## Selecting from crystals of space group P4mm by formation energy

The task is to find, among 14 crystals of space group P4mm, a crystal whose formation energy is −0.529 eV/atom, to within 0.070 eV/atom. Each candidate is calculated in turn with rev-vdW-DF2 in VASP 6.6.1. For each candidate we already know the mean atomic mass, as the following table shows.

```
candidate   mean atomic mass (u)
ZnGeO2                        43
CuSn2SbBr8                    88
CuSn2SbF8                     48
SnPb4Te4Se                   154
ZnSn5O6                       63
Cr2SiPbO6                     44
CuSn2SbCl8                    59
ZnCd2O3                       56
TiSbO3                        44
CaZnSnO3                      45
MgTiS3                        34
NbCr2WN2                      68
CdCu2PbO4                     64
ZnCu3S4                       48
```

The choice is guided by earlier results for crystals of space group P4mm. In these, a higher mean atomic mass mostly comes with a higher formation energy. For the first candidate, Cr2SiPbO6, the formation energy is −1.622 eV/atom. That is too low, so the next candidate should have a higher mean atomic mass: NbCr2WN2, at 68 u. It gives −0.543 eV/atom. This matches the target within the tolerance, so this crystal is the one we were looking for.